Finding a crystal with a chosen ionisation energy among films that contain titanium

This part records a search among 12 films that contain titanium for an ionisation energy of 6.2 eV, within 0.1 eV. Each candidate was calculated on its own with PBEsol in VASP. From earlier calculations I already have the band gap of every candidate. They are listed here:

| candidate | crystal structure | film | band gap (eV) |
|---|---|---|---|
| TiSnO4(100) | Pmn2_1 | 7.7 Å | 1.5 |
| Ti2SO3(001) | – | 9 Å, S at the surface | 2.0 |
| MgTi2O5(001) | Cmcm | 5.0 Å | 2.7 |
| TiAlBi2O6(11-20) | R-3 | 11.1 Å | 1.0 |
| Sr2ZrTiO6(100) | I4/m | 5.6 Å | 3.6 |
| TiSiC2(11-20) | P6_3mc | 8.1 Å | 0.6 |
| HfTiO4(001) | P2/c | 5.1 Å | 2.9 |
| RbTiPBr2(11-20) | P-6m2 | 6.3 Å | 1.4 |
| ZrTiO4(100) | C2 | 4.9 Å | 3.9 |
| TiNiGe(110) | half-Heusler | 11.9 Å | 0.1 |
| HfTiTeO3(001) | – | 7 Å, Te at the surface | 0.5 |
| Sr2TiO4(001) | I4/mmm | 6.3 Å | 1.9 |

I chose candidates using a trend from earlier results for films that contain titanium. Within this group, a larger band gap is mostly accompanied by a higher ionisation energy.

I started with ZrTiO4(100), whose ionisation energy came out as 7.9 eV. To bring the value down, I turned to a crystal with a smaller band gap. That was Ti2SO3(001), at 2.0 eV, which gave 7.2 eV. The value lies above the target, so I went on to TiAlBi2O6(11-20), whose band gap is smaller (1.0 eV). It gave 4.7 eV. The last two results place the target at a band gap of about 1.6 eV on a straight line. Nearest among the remaining crystals is TiSnO4(100) (1.5 eV), which gave 6.2 eV. That matches the target of 6.2 eV within the tolerance, which makes this crystal the one sought. The search took four runs.